For HfTi3O8 (P2), the biaxial strain in the (001) plane giving a volume per atom of 11.13 Å³ within 0.02 Å³ is located with PBE calculations in VASP. Results can be obtained at 0, +0.75, +1.5 and +2.25 % and at no intermediate or additional settings.

The first run, at +2.25 %, gives 11.26 Å³. It is known that stretching a crystal usually gives it more volume. With the current value too high, +1.5 % was therefore chosen next, and 11.17 Å³ was obtained.

Since the target has not yet been reached in this direction, +0.75 % is taken next, with the result 11.07 Å³. No setting meets the target. The target of 11.13 Å³ lies between the results for the neighbouring settings +0.75 % and +1.5 %, but neither result is within the tolerance. The closest is +1.5 %, with 11.17 Å³. A straight-line interpolation between the two reaches the target at about +1.20 %.